Using GPAW at the HSE06@PBE level, I search 15 crystals that contain germanium for a band gap of 1.56 eV, with a tolerance of 0.20 eV, calculating one candidate at a time. The geometries come from an earlier relaxation with PBEsol, not from the method used for the properties.

Each candidate's mean atomic mass is known in advance, as listed in the following table.

| candidate | mean atomic mass (u) |
|---|---|
| Si7Ge9 (Pm) | 53.1 |
| Zn2GeO4 (I-42d) | 38.2 |
| SiGe5C6 (P31m) | 38.6 |
| SiGeSn2O8 (Cmm2) | 38.8 |
| Hf4Si2GeSnO16 (P-4m2) | 50.7 |
| Ca2Ge (antifluorite) | 50.9 |
| SiGe2SnO8 (C2/m) | 35.0 |
| Hf2GeO6 (P-3m1) | 58.4 |
| Na2GeO3 (Cmc2_1) | 27.8 |
| MgGeAs2 (Pna2_1) | 61.7 |
| Ag2GeS3 (Cmc2_1) | 64.1 |
| KNaGeF6 (F-43m) | 27.6 |
| Zr3GeO8 (P-43m) | 39.5 |
| Na2ZnGeO4 (C222_1) | 31.0 |
| Hf3Si2Ge2SnO16 (Pmm2) | 46.3 |

Since earlier results for crystals that contain germanium mostly pair a higher mean atomic mass with a smaller band gap, I use the mean atomic mass to pick which candidate to try.

Hf2GeO6 is calculated first and gives 3.49 eV. With the result above the target, I move to Ag2GeS3, whose mean atomic mass of 64.1 u is higher. The calculation gives 1.58 eV. This crystal matches the target of 1.56 eV within the tolerance, so it is the one I was looking for. The search took two runs.